Locating a wanted density among crystals that contain boron

This entry searches 12 crystals that contain boron for a density of 4.0 g/cm³ within 0.2 g/cm³, calculating one candidate at a time by MACE-MPA-0 in MACE.

Known beforehand is the mean atomic mass of each candidate. It is listed here.

| candidate | mean atomic mass (u) |
|---|---|
| ErCoAgB2 (I-4m2) | 71.14 |
| Ti2InB (P6_3/mmc) | 55.34 |
| Fe2CoPtB4 (Pm) | 51.12 |
| NiMo3B3 (Cmcm) | 54.14 |
| Co2B (I4/mcm) | 42.89 |
| TiNbB2 (Amm2) | 40.60 |
| CaSnB2O6 (R-3) | 27.64 |
| GaIn6BN8 (P-42m) | 55.09 |
| AlGa2BN4 (Pm) | 29.16 |
| RuOsB4 (Pmm2) | 55.76 |
| PtB (NiAs type) | 102.95 |
| B6As2PN3 (P31m) | 23.97 |

Among crystals that contain boron, a higher mean atomic mass has mostly gone with a higher density in earlier results. I let this guide which candidate to try.

The first candidate is ErCoAgB2, and its density comes out as 9.4 g/cm³. Too high. I therefore pick TiNbB2, whose mean atomic mass is lower at 40.60 u, and obtain 6.1 g/cm³. The value exceeds the target. Next comes CaSnB2O6, with a lower mean atomic mass of 27.64 u, and it gives 4.0 g/cm³. The search is complete after three runs, since this is the crystal sought.